The maximum zone-centre phonon frequency without LO shift of AlP (zinc blende) is to be brought to 396.45 cm⁻¹, within 2.00 cm⁻¹, by a suitable choice of biaxial strain in the (110) plane. The calculations use GFN1-xTB in tblite 0.8.0. Runs are possible at -3, -2, -1 and 0 %, and not at any setting in between.

A first run is made at -1 %. It gives 382.76 cm⁻¹. This lies below the target. To see which way the value moves, a second run is made at 0 %, which gives 369.35 cm⁻¹. The last two results, joined by a straight line, reach the target at about -2.0 %. A run at -2 %, the nearest setting, gives 395.55 cm⁻¹. At -2 %, the value of 395.55 cm⁻¹ meets the target of 396.45 cm⁻¹, after three runs.